The aim is to find the pressure that brings the lattice thermal conductivity at 300 K of ZnSe (wurtzite) to 14.8 W/(m K) within 0.1 W/(m K). We calculate this with PET-OMat-S in UPET 0.3.1. We compute this quantity only at 0, 0.5, 1 and 2 GPa.

A first calculation at 0 GPa gives 13.6 W/(m K). Because the first run sits at an extreme setting and its value falls short of the target, every remaining candidate lies on one side. The next run uses 0.5 GPa and yields 14.3 W/(m K).

Drawing a straight line through the two latest results places the target at about 0.86 GPa. At the nearest setting, 1 GPa, we find 14.8 W/(m K). This run satisfies the tolerance and completes the search.